At which strain along [001] under uniaxial stress does the volume per atom of SiGeN2O (Cm) reach 13.049 Å³, within 0.020 Å³? This question is answered by calculations with PBEsol in VASP. Only the settings -2.4, -1.2, 0, +1.2 and +2.4 % can be used in the calculations.

The first run, at −2.4 %, gives 12.590 Å³. Because the current value is too low and stretching a crystal usually gives it more volume, the setting is moved accordingly. The run at −1.2 % gives 12.709 Å³. The last two runs suggest, by a linear estimate, a setting of about +2.2 %. The closest one available is +2.4 %, and it yields 13.057 Å³. With this value the target of 13.049 Å³ is met within the tolerance, and the search is finished.